For Li2Fe3TeO8 (P6_3mc), the volume per atom is to be brought to 11.647 Å³, within 0.030 Å³, by varying the biaxial strain in the (0001) plane. Calculations with MACE-MPA-0 in MACE 0.3.16 supply the values. Only the settings 0, +1.5, +3 and +4.5 % can be computed.

Run one is made at 0 % and gives 11.210 Å³. The current result is too low, and stretching a crystal usually gives it more volume. This points to +1.5 % as the next setting. The run there gives 11.424 Å³.

The last two runs, joined by a straight line, meet the target near +3.1 %. Of the available settings, +3 % is closest. It gives 11.629 Å³. The search ends here, after three runs. The result is within the tolerance.